**Determination of the pressure that sets the density of Cu (diamond)**

For Cu (diamond), the pressure is varied until the density equals 5.63 g/cm³ within 0.03 g/cm³. Each run uses PBE in the unnamed code. For this search, runs are limited to -2, -1, 0, 0.3, 0.7, 1.5, 3, 5, 7.5 and 10 GPa.

The first run, at 0 GPa, gives 5.51 g/cm³. 5 GPa is chosen next because the value so far is too low and pressure raises the density. It gives 5.94 g/cm³. A straight line through the last two runs reaches the target at about 1.40 GPa. The nearest available setting is 1.5 GPa, which gives 5.65 g/cm³. That lies within the tolerance, so no further run is needed. Total: three runs.